## Matching a wanted electron affinity with one of the single layers

Suppose we need an electron affinity of 5.20 eV, within 0.05 eV, and have 13 single layers to choose from. Using optB88-vdW in CP2K 2026.2, we calculate the electron affinity of one candidate after another. Earlier calculations give the band gap of each candidate:

```
candidate  band gap (eV)
BiSbBr6              2.6
Hf3Se5S              0.8
HfSe2                0.7
Zr2PtSnS8            0.9
BiSbTe2Se            0.8
Bi2Se3               0.9
ZrIN                 0.8
PtSe2                1.3
PbBi2Te4             1.1
AlCl3                5.5
SrBiS2F              0.9
ZnGa2P2I2            1.7
PbCl2                3.1
```

Earlier results for single layers show that those with a larger band gap mostly have a smaller electron affinity. We use this to guide the choice.

Starting with PbBi2Te4, we get an electron affinity of 4.58 eV. That is too low, so the next crystal should have a smaller band gap: Hf3Se5S, with 0.8 eV. It gives 5.21 eV. That matches 5.20 eV closely enough, and we have found our crystal.